Finding the strain along [001] under uniaxial stress that gives TiRu (CsCl type) a target density

The task was to determine at which strain along [001] under uniaxial stress TiRu (CsCl type) has a density of 8.89 g/cm³ to within 0.01 g/cm³. I answered it with LDA runs in SIESTA. My runs are restricted to a fixed set of settings, namely 0, +1, +2 and +3 %.

At +2 %, the first result was 8.81 g/cm³. So far the result is too low. It is known that stretching a crystal usually lowers its density. On that basis I continued with 0 %, which gave 8.90 g/cm³. The result lies within the tolerance of the target, so no further runs are needed.